# Which of the crystals that contain tungsten has the wanted density

Question: which of 15 crystals that contain tungsten has a density of 6.521 g/cm³, within 0.100 g/cm³? We calculate the density with GFN1-xTB in tblite 0.8.0, one candidate at a time.

Known beforehand, the mean atomic mass of the candidates:

```
candidate,mean atomic mass (u)
WMoSe6 (P4cc),94
VW3S8 (Pmm2),72
W2SeS3 (P-6m2),90
W3MoSe3S5 (Pm),87
TaW3SeS7 (P3m1),86
NbW2S6 (Cm),73
TaW7 (P2/m),183
WSeS (C2/m),98
TaW3S8 (Cm),82
WMoS4 (P2/m),68
ZrWSe5 (I4mm),96
NbW3S8 (P-6m2),75
TaNbW2S8 (Cmmm),75
TaW3S8 (Pmm2),82
W3MoSe8 (Pmm2),107
```

In earlier results for crystals that contain tungsten, mean atomic mass and density mostly rise together: a higher mean atomic mass, a higher density. That tells us where to look.

Starting with W2SeS3, we get a density of 8.611 g/cm³. Above target. Next is VW3S8, with a lower mean atomic mass of 72 u. Result: 7.195 g/cm³. Too high, so we go to a lower mean atomic mass: WMoS4 (68 u), which gives 6.585 g/cm³. This crystal meets the condition, and the search ends here.